At which biaxial strain in the (111) plane does the mean nearest-neighbour distance of SiPbO3 (cubic perovskite) come to 2.0361 Å, within 0.0020 Å? This is determined here by calculations with PET-OMat-S, carried out in UPET 0.3.1. Only the settings -1.6, -0.8, 0, +0.8 and +1.6 % were available for the runs.

Starting from +1.6 %, the first result is 2.0437 Å. At this point the result is too high. It is known that stretching a crystal usually moves its atoms apart. This points the search toward 0 %, where the value is 2.0282 Å. According to a straight line through the previous two runs, the target lies at about +0.82 %. At +0.8 %, the setting closest to this, the calculation gives 2.0358 Å. The value is close enough to the target, and the search ends after three runs.

Each run mentioned above appears in the table that follows, in the order in which it was performed.

<table>
<tr><th>strain (%)</th><th>mean nearest-neighbour distance (Å)</th></tr>
<tr><td>1.6</td><td>2.0437</td></tr>
<tr><td>0</td><td>2.0282</td></tr>
<tr><td>0.8</td><td>2.0358</td></tr>
</table>